The question is which of 15 crystals of 5 elements has a formation energy of -2.08 eV/atom, within 0.10 eV/atom. The formation energy was calculated for one candidate at a time, with PBE in GPAW 26.7.0.

For each candidate, the volume per atom from earlier calculations is as follows.

| candidate | volume per atom (Å³) |
|---|---|
| BaSrTiSnO6 (Pmmm) | 13.412 |
| Cu2AgAu2PdSn2 (Pm) | 17.552 |
| LaYScAlO6 (R3) | 12.047 |
| Al2In2BiSbAs2 (Pmm2) | 30.244 |
| Cs2SnPbICl5 (Pmmm) | 39.450 |
| NbVW2Si4Ge4 (Pmma) | 14.652 |
| CaTaFePbO6 (F-43m) | 12.877 |
| TaRuGePbO6 (F-43m) | 12.728 |
| NaLiNbSbS6 (R3) | 25.416 |
| Al3Ga3BiSb3As2 (Cm) | 28.170 |
| Y3Sc2Al6InN12 (P31m) | 13.573 |
| Al3In3Co2CuAu (Pm) | 17.419 |
| BaSrCuTeO2 (P4mm) | 21.399 |
| Na2Sr6BiSbO12 (R-3) | 15.393 |
| AlIn3B2As4P2 (C2) | 21.741 |

Among crystals of 5 elements, a larger volume per atom has generally gone together with a higher formation energy in earlier results. The selection here is guided accordingly.

The first candidate is NbVW2Si4Ge4, with a calculated formation energy of -0.22 eV/atom.

Since the result is above the target, I chose a crystal with a smaller volume per atom, namely LaYScAlO6 (12.047 Å³), which gave -3.36 eV/atom.

Draw a straight line through the last two points. It reaches the target at a volume per atom of roughly 13.109 Å³. CaTaFePbO6, at 12.877 Å³, is the closest match left. It gives -2.09 eV/atom.

This crystal is accordingly the one that was being looked for, and no further candidates need to be examined.